At which biaxial strain in the (11-20) plane does the density of BaSb2O6 (P-31m) come to 5.574 g/cm³, within 0.020 g/cm³? Calculations with PET-MAD-S 1.6 in UPET answer this. Runs are possible at -3.6, -2.4, -1.2 and 0 % only.

The search begins at 0 %, which yields 5.540 g/cm³.

So far the result is too low, and stretching a crystal usually lowers its density. The next run therefore uses −1.2 % and yields 5.620 g/cm³.

The search ends without a match. The results for −1.2 % and 0 %, two adjacent settings, enclose 5.574 g/cm³ but both miss the tolerance. Of the two, 0 % comes closest with 5.540 g/cm³. Interpolating linearly between them gives an estimate of about −0.5 %.